### Matching a target Young's modulus within a set of crystals of three elements

This search examines 9 crystals of three elements for a Young's modulus of 378 GPa, with a tolerance of 20 GPa. Each candidate is calculated individually with PET-OMAD-S, using UPET.

Values of the volume per atom from earlier calculations are listed below for all candidates.

\begin{tabular}{lr}
\hline
candidate & volume per atom (Å³) \\
\hline
ScNbB4 (P6/mmm) & 9.35 \\
BaWO3 (cubic perovskite) & 13.08 \\
WMoSi4 (Cmme) & 13.33 \\
AlCuO2 (P6\_3/mmc) & 9.92 \\
Mg5Te3Se2 (R3m) & 30.33 \\
Hg5TeSe4 (I-4m2) & 29.96 \\
ScTi2N3 (Immm) & 9.80 \\
Ta4BC (I422) & 13.01 \\
Li3NbS4 (P-43m) & 27.32 \\
\hline
\end{tabular}

Earlier results for crystals of three elements show that those with a larger volume per atom mostly have a lower Young's modulus. This guides the choice of candidates.

The search begins with Hg5TeSe4, which gives 34 GPa.

This is too low, so a crystal with a smaller volume per atom is taken next. The choice is Ta4BC, with a volume per atom of 13.01 Å³, and it gives 372 GPa.

It is thus the crystal that was sought, and the search ends here.